For GaAlP2 (P3m1), we are looking for the share of Ga replaced by In that gives a lattice parameter c of 6.460 Å within 0.010 Å. Each run is a PBE calculation in VASP. We can carry out the calculations at 0, 33.3, 66.7 and 100 %, and at no other settings.

At 100 %, the starting point, the result is 6.654 Å. A value that is too high from the very end of the range narrows things down to one side. Our next run therefore used 33.3 %, and it returned 6.463 Å. That is within the tolerance, so the search ends here after two runs.